**Finding the biaxial strain in the plane normal to [001] at which ZnGeP2 (chalcopyrite) reaches a target energy above the undeformed crystal**

At which biaxial strain in the plane normal to [001] does the energy above the undeformed crystal of ZnGeP2 (chalcopyrite) reach 4.0 meV/atom, within 0.7 meV/atom? We answer this with LDA calculations in the unnamed plane-wave code. We can only run the calculation at +0.75, +1.5, +2.25 and +3 %. No other settings are available.

At +0.75 %, the first run gives 0.9 meV/atom. The last run gives a value that is too low. The next setting follows from the fact that the energy rises as the crystal is deformed further. It is +2.25 %, and it gives 8.2 meV/atom. Since the target falls between the results at +0.75 % and +2.25 %, we go to +1.5 %. There we obtain 3.7 meV/atom. That is within the tolerance, so the search stops here.